### Setting the electron affinity of Zn4SeS3 (P3m1) through the thickness of a film with (11-20) faces

The thickness of a film with (11-20) faces is sought at which the electron affinity of Zn4SeS3 (P3m1) reaches 3.267 eV, within 0.020 eV. This is answered by calculations with r2SCAN in the unnamed code. Only the settings 3.8, 5.7, 7.7 and 9.6 Å are available for runs.

At 5.7 Å, a first value of 3.229 eV is obtained. Too low a value is obtained. One run does not show the direction. A second run is therefore made at 9.6 Å, with 3.324 eV. Between 5.7 Å and 9.6 Å, the target is crossed. Next, 7.7 Å is chosen. The result is 3.278 eV. The result is close enough to 3.267 eV, and the search is complete.